The elastic constant C11 of NaInSe2 (R-3m) is to be brought to 112 GPa, with a tolerance of 1 GPa, by varying the biaxial strain in the (0001) plane. All values are obtained from PBEsol calculations in Quantum ESPRESSO. Calculations can be carried out at the following settings only: -3.6, -2.4, -1.2 and 0 %.

The first run, at 0 %, gives 89 GPa. At the first setting, which lies at one end of those available, the value is too low. It follows that the next candidate is −1.2 %. This run gives 96 GPa.

The linear estimate from the last two runs is about −3.9 %. Since −3.6 % is the nearest available setting, it is chosen, and it gives 112 GPa. This is within the tolerance, and the search is ended.